# Solving for the biaxial strain in the (001) plane at which SiC (zinc blende) reaches a target electronic permittivity

The target is an electronic permittivity of 7.19 for SiC (zinc blende), within 0.01. The setting to vary is the biaxial strain in the (001) plane. Each run uses PBE+D3 in Quantum ESPRESSO. The crystal structures were relaxed beforehand with PBEsol. The search is limited to the settings 0, +1.5, +3 and +4.5 %.

The first run is at 0 %. It gives 6.94. An extreme setting was tried first. The value there is too low. Only one direction is left open. Setting +3 % is run next. It yields 7.09. A linear estimate puts the target at about +5.0 %. The closest setting we can use is +4.5 %. This yields 7.20. This matches the target of 7.19 within the tolerance. The search ends after three runs.